Identifying a candidate with the required effective electron mass among crystals that contain selenium

The aim is to find which of 14 crystals that contain selenium has an effective electron mass of 0.33 mₑ, to within 0.01 mₑ. The effective electron mass is calculated for one candidate at a time with TASK in GPAW. Prior to these calculations, all structures had been relaxed using PBEsol. Earlier calculations give the following values of band gap for the candidates.

| candidate | structure | band gap (eV) |
|---|---|---|
| BeSe | zinc blende | 3.9 |
| MgZn2Se3 | P3m1 | 3.2 |
| Cd6SeS5 | P3m1 | 2.2 |
| Zn2TeSe | P3m1 | 1.9 |
| Zn2Cd2TeSe3 | P3m1 | 1.9 |
| Zn6Te5Se | P3m1 | 2.0 |
| Zn4TeSe3 | P-43m | 2.5 |
| Cd2HgSeS2 | Imm2 | 1.5 |
| Zn4Te2SeS | Amm2 | 2.3 |
| BaSe | rock salt | 3.4 |
| BeCd2SeS2 | Imm2 | 3.1 |
| MgCd2SeS2 | Imm2 | 3.2 |
| Na2Se | antifluorite | 4.6 |
| Cd6TeSe3S2 | P31m | 2.3 |

For crystals that contain selenium, previous results indicate that the effective electron mass is mostly larger where the band gap is larger, and the search makes use of this.

First to be calculated is Zn4TeSe3, with an effective electron mass of 0.17 mₑ. This is too low, so a crystal with a larger band gap comes next: BeSe, whose band gap is 3.9 eV. It gives 0.33 mₑ. This crystal is therefore the one being looked for.